The aim is to find, among 9 crystals of space group C222, one with a bulk modulus of 115.4 GPa (tolerance 4.0 GPa). Each candidate is calculated in turn with PET-OMAD-S in UPET. The table lists the formation energy for each candidate, from previous calculations.

```
candidate      formation energy (eV/atom)
Al8Cu3Ir                          −0.2953
ZnCd3P8                           −0.1194
ZrTi2TaSi4Ge4                     −0.5496
In6SbAsP4                         −0.1591
Al6SbAsP4                         −0.4404
Ta2NbGe6                          −0.3659
TiTa2WSi4Ge4                      −0.3906
Ti2TaSi6                          −0.6363
Ga6SbAsP4                         −0.3108
```

Previous results for crystals of space group C222 say that a higher formation energy mostly means a lower bulk modulus, at least within this group. The search relies on that.

1. First candidate: Ta2NbGe6, with a bulk modulus of 154.7 GPa.
2. That is above target. Next is In6SbAsP4, with a higher formation energy of −0.1591 eV/atom. Result: 57.5 GPa.
3. Linear estimate from the last two points: formation energy about −0.2823 eV/atom. Nearest candidate left: Al8Cu3Ir at −0.2953 eV/atom. Result: 113.9 GPa.

This crystal meets the target within the tolerance. Total: three runs.